The task is to find which of 11 crystals of space group Fm-3m has a band gap of 6.163 eV, within 0.200 eV. The band gap is calculated for one candidate at a time, with B3LYP in VASP 6.6.1. The structures used here come from an earlier relaxation with PBE.

The table below lists the known mean atomic mass of each candidate.

| candidate | mean atomic mass (u) |
|---|---|
| Ba2HfTiO6 | 59.70 |
| HfNiF6 | 43.90 |
| Tl3PBr6 | 112.35 |
| Ba3WS6 | 78.82 |
| Na2TaNbO6 | 41.58 |
| Cs3PBr6 | 90.91 |
| Sr2TiSnO6 | 43.78 |
| Cs2SnI6 | 127.33 |
| ZrNiF6 | 32.99 |
| Cs2SnCl6 | 66.36 |
| K3PBr6 | 62.77 |

Among crystals of space group Fm-3m, a higher mean atomic mass mostly goes with a smaller band gap. The search uses this to pick candidates.

The search starts with Na2TaNbO6. The result is 3.543 eV.

Too low a value calls for a lower mean atomic mass. The next candidate is ZrNiF6, at 32.99 u. The result is 6.031 eV.

This value is close enough to the target. No further crystal is checked.